For ZrCo2Si2 (I4/mmm), the biaxial strain in the (001) plane was sought at which the volume per atom equals 13.491 Å³ to within 0.030 Å³, using SIESTA with PBE. The runs are restricted to the settings -2, -1, 0, +1 and +2 %.

The search was started at 0 %, where a value of 13.655 Å³ was obtained.

As the result is too high and stretching a crystal usually gives it more volume, the search was moved accordingly. With -1 %, 13.486 Å³ was obtained. The target of 13.491 Å³ is thereby met within the tolerance, and the search was stopped.